Problem: at which strain along [11-20] under uniaxial stress does the volume per atom of PSe (P-3m1) reach 19.51 Å³, within 0.01 Å³? Calculations with PET-OMat-S+D3(BJ) in UPET 0.3.1 answer this. Admissible settings: 0, +0.75, +1.5 and +2.25 %. No intermediate values can be computed.

The search begins at 0 %, where the value is 19.48 Å³.

The current result is too low. It is known that stretching a crystal usually gives it more volume. The search therefore moves to +0.75 %, which yields 19.51 Å³. The tolerance is met, so no further run is needed.